We look for the biaxial strain in the (001) plane at which the density of Hf2V2Si3Ge (Pm) reaches 8.00 g/cm³, within 0.01 g/cm³, using PBE in GPAW. Any run has to use one of 0, +0.8, +1.6 and +2.4 %.

At 0 %, the first result is 8.12 g/cm³. The value so far is too high. Since stretching a crystal usually lowers its density, the next run uses +0.8 %, which gives 8.06 g/cm³.

A straight line through the last two runs reaches the target at about +1.60 %. The nearest available setting is +1.6 %, which gives 8.00 g/cm³. That is close enough to the target of 8.00 g/cm³, and the search stops here.